Which of 11 crystals with the half-Heusler structure has a Debye temperature of 381.1 K, within 5.0 K? This is found by calculations with PBE in SIESTA, one candidate at a time.

The mean atomic mass of each candidate is available beforehand. It is shown here.

```
candidate,mean atomic mass (u)
VNiSi,45.91
ZrPtSn,135.00
TaNiSi,89.24
ZrNiSn,89.54
ZrPdSn,105.45
HfNiSi,88.42
TiPdSi,60.79
HfPtSi,133.89
TiPtGe,105.19
ZnAlAu,96.44
NiMoSi,60.91
```

Earlier results for crystals with the half-Heusler structure show that those with a higher mean atomic mass mostly have a lower Debye temperature. This is used to guide the choice.

The search begins with TiPtGe. It gives 304.3 K. Too low a value is found. Next comes HfNiSi, whose mean atomic mass is lower, at 88.42 u. The result is 416.0 K. The last two results are joined by a straight line. It meets the target near a mean atomic mass of 93.66 u. So ZnAlAu is taken, at 96.44 u, and gives 150.3 K. A straight line through the last two results puts the target at a mean atomic mass of about 89.47 u. Of the crystals left, ZrNiSn comes nearest, with 89.54 u. It gives 381.7 K. The target of 381.1 K is met by this crystal. The search stops here.